Among 13 crystals that contain gold, we seek one whose density of states near the Fermi level is 0.320 states/eV per atom, to within 0.004 states/eV per atom. Runs in GPAW with PBEsol+D3(BJ) give the density of states near the Fermi level candidate by candidate.

The volume per atom of each candidate is known from earlier calculations and appears below.

```
candidate	structure	volume per atom (Å³)
InAg2Au	P-3m1	17.4
Ag2AuSb	P-3m1	18.4
AlAu2	I4/mmm	15.8
Al2Au	antifluorite	17.6
Li2AuSn	F-43m	15.9
Ag2AuSn	P-3m1	18.0
InCu2Au	F-43m	14.8
Ag2AuSb	P-6m2	18.3
Li2GaAu	F-43m	13.9
InAg2Au	P-6m2	17.4
GaAu2	I4/mmm	16.2
Ca3AuN	Pm-3m	20.8
Li2AuGe	F-43m	13.9
```

Earlier results for crystals that contain gold show a trend: the volumes per atom and densities of states near the Fermi level mostly rise together. This trend steers the choice of the next candidate.

The candidate Ag2AuSn goes first and gives 0.286 states/eV per atom. That is too low, so the next candidate has a larger volume per atom: Ag2AuSb (P-3m1), at 18.4 Å³. It gives 0.319 states/eV per atom. This crystal is the one the search looks for, and the search ends after two runs.